I want the pressure that brings the density of Al4GaAsP4 (R3m) to 3.110 g/cm³, within 0.010 g/cm³, and I find it through GFN1-xTB calculations in tblite. In this workflow I am limited to the settings 0, 2, 4, 6 and 8 GPa.

I start at 4 GPa, which gives 3.041 g/cm³.

At this point the result was too low. It is known that pressure raises the density, so the next run used 8 GPa and gave 3.168 g/cm³.

Drawing a straight line through the last two points, I expect the target at about 6.2 GPa. The run at 6 GPa, the nearest setting, gives 3.107 g/cm³.

With that, the target is met and no further runs are needed.